The target was a band gap of 0.42 eV for GaCuS2 (I-42d), within 0.02 eV, reached by varying the share of S replaced by Te. The calculations used PBEsol in the unnamed plane-wave code. Runs were possible only at 0, 25, 50, 75 and 100 %.

Run 1 was made at 100 % and gave 0.34 eV. Since the opening run sat at the edge of the available settings and came out too low, only one direction was left to search. 50 % followed and returned 0.55 eV. A straight line through the last two runs reached the target at about 81 %. The nearest available setting, 75 %, gave 0.41 eV. The result fell inside the tolerance, so no further runs were made. The search took three runs.

The table below records every run from this study in the order it was carried out.

\begin{tabular}{lr}
\hline
share replaced (\%) & band gap (eV) \\
\hline
100 & 0.34 \\
50 & 0.55 \\
75 & 0.41 \\
\hline
\end{tabular}